Which of 12 crystals of four elements has a mean nearest-neighbour distance of 2.635 Å, to within 0.030 Å, is determined by calculating one candidate after another with PBEsol in VASP 6.6.1.

For all candidates, the mean atomic mass is available beforehand. The values are listed below.

```
candidate     structure  mean atomic mass (u)
ScAl2Ga3N6        P-4m2                 32.68
GaAgTeSe             Pm                 96.04
Ba2ScTaO6         Fm-3m                 59.66
ScGaIn2O6         P-3m1                 44.03
Mg4AlInB12         Immm                 20.49
V2SnPbO6          Fm-3m                 52.38
Y4Ti3SnO14         R-3m                 38.27
LaScMn2O6         P-3m1                 38.97
TaNb2AlCo8          R3m                 72.10
TaNbAl4Ni2           Cm                 62.40
Cs3Rb3Au2Ge8       Pmm2                101.88
YScNi2Bi2         P-4m2                111.53
```

Candidates were chosen with reference to earlier results for crystals of four elements, which show that a higher mean atomic mass mostly goes with a larger mean nearest-neighbour distance.

Starting with Cs3Rb3Au2Ge8, a value of 2.916 Å is obtained.

This result is too high, so a crystal with a lower mean atomic mass is taken next: TaNb2AlCo8, with a mean atomic mass of 72.10 u. It gives 2.441 Å.

With the result below the target, GaAgTeSe is selected next for its higher mean atomic mass of 96.04 u. This yields 2.653 Å.

This crystal is thus the one sought, and no further candidates were calculated. In total, three runs were made.